**The elastic constant C44 of crystals of space group P-3m1 that contain copper and the search for a target value**

An elastic constant C44 of 44 GPa, within 2 GPa, is the target. The 15 candidates are crystals of space group P-3m1 that contain copper, and each is calculated individually with MACE-MPA-0 in MACE 0.3.16.

For each candidate, the formation energy is available from earlier calculations. The table that follows gives these values.

| candidate | formation energy (eV/atom) |
|---|---|
| ScIn2Cu3O6 | -1.689 |
| Cu3AuSn4 | -0.067 |
| CoCu2Ag3Sn6 | 0.025 |
| GaIn3Cu4O8 | -1.293 |
| ZnCu2SnO4 | -1.014 |
| NiCu3Ir2 | 0.067 |
| Co2Cu | 0.071 |
| Al3NiCu2 | -0.348 |
| AlInCu2O4 | -1.644 |
| CdCu2SnO4 | -0.964 |
| Sc3GaCu4O8 | -2.235 |
| CdCu2GeO4 | -0.909 |
| CdCu2SiO4 | -1.035 |
| CoCu5 | 0.052 |
| AlGaCu2O4 | -1.827 |

Earlier results for crystals of space group P-3m1 that contain copper show that those with a higher formation energy mostly have a higher elastic constant C44. This guides the choice of candidates.

The search starts with Cu3AuSn4, which gives 29 GPa. Being below the target, this calls for a candidate with a higher formation energy. Co2Cu, at 0.071 eV/atom, gives 73 GPa. Since the result is too high, CoCu5 is chosen next for its lower formation energy of 0.052 eV/atom. It yields 43 GPa. The result meets the target of 44 GPa within the tolerance. This crystal is the one sought, and the search ends after three runs.